The task was to set the thickness of a film with (010) faces so that SrS3 (Aea2) had a minimum direct gap of 1.51 eV, within 0.01 eV. Calculations with r2SCAN in the unnamed plane-wave code answered it. The answer had to come from runs at 4, 8.1, 12.1 and 16.1 Å. Those were the only settings allowed.

At 8.1 Å, the first run gave 1.77 eV. The value lay above the target. One run could not tell us which way to move. At 4 Å, we got 1.85 eV. The last step went the wrong way. We crossed to the other side, to 12.1 Å. It gave 1.51 eV. The run at 12.1 Å gave 1.51 eV and met the target. We stopped after three runs.